For WO3 (ReO3 type), which biaxial strain in the (001) plane gives a band gap of 2.116 eV, to within 0.009 eV? Calculations with HSE06@PBE, run in GPAW, will tell us. Each crystal structure was first relaxed with PBEsol, and the calculations were then performed on the relaxed structures. The runs are restricted to -1.5, -0.75, 0, +0.75 and +1.5 %, and no other settings can be used.

The first calculation is made at 0 % and gives 2.183 eV. That value is too high, but a single run does not show in which direction to move. A second run at +0.75 % gives 2.135 eV. The last step went in the right direction but not far enough, so the next run is at +1.5 %. It gives 2.090 eV. The search ends without a match. Settings +0.75 % and +1.5 % are neighbours and their results lie on either side of 2.116 eV, but both miss the tolerance. Of the two, +0.75 % comes closest with 2.135 eV. Joining the two results with a straight line gives an estimate of about +1.07 % for the target.